Matching a target phonon-limited resistivity at 300 K within crystals that contain silicon

Which of 14 crystals that contain silicon has a phonon-limited resistivity at 300 K of 12 μΩ cm, within 2 μΩ cm? You calculate the phonon-limited resistivity at 300 K for one candidate at a time with r2SCAN in the unnamed plane-wave code.

The following table shows, for each candidate, the Drude plasma energy that earlier calculations report.

| candidate | structure | Drude plasma energy (eV) |
|---|---|---|
| HfNiSi4 | R-3m | 3.501 |
| V3MoSi2 | Fmm2 | 3.641 |
| Nb2NiSi2 | Immm | 2.672 |
| ZrTiSi2Ge2 | F222 | 5.275 |
| Hf2Si | I4/mcm | 3.553 |
| Zr3WSi2 | Fmm2 | 3.703 |
| HfMoSi | Fmmm | 3.730 |
| TaWSi2Ge2 | Cmmm | 4.456 |
| ZrTa2NbSi2 | Fmm2 | 3.913 |
| TaSi2 | Cmcm | 4.603 |
| Cu3Si | I4/mmm | 7.235 |
| TiNbSi3Ge | C2 | 4.227 |
| TaSiC2 | R-3m | 5.856 |
| HfTaSi | Fmmm | 4.027 |

Past results for crystals that contain silicon guide the search. In these crystals a higher Drude plasma energy mostly means a lower phonon-limited resistivity at 300 K.

You start with Nb2NiSi2, which gives 25 μΩ cm. The result lies above the target. You move to a higher Drude plasma energy and pick Hf2Si (3.553 eV), which yields 23 μΩ cm. That is too high, so the next candidate has a higher Drude plasma energy: TiNbSi3Ge, with 4.227 eV. It gives 13 μΩ cm. The value is close enough to 12 μΩ cm, so this crystal is the answer.